### Tuning the minimum direct gap of Ge4S3O (Pm) by varying the strain along [010] under uniaxial stress

Goal: the strain along [010] under uniaxial stress at which Ge4S3O (Pm) has a minimum direct gap of 1.51 eV, within 0.01 eV. Calculations with SCAN in GPAW 26.7.0. Relaxation of the structures was done earlier, with rev-vdW-DF2. The settings are limited to -2.4, -1.6, -0.8 and 0 %.

Start at -0.8 %, giving 1.56 eV. The result is too high. To find the direction, a run at -2.4 % follows: 1.65 eV.

By a linear estimate the target lies at about +0.09 %. Next run at 0 %, the nearest setting: 1.51 eV. The target of 1.51 eV is met within tolerance, so the search stops here.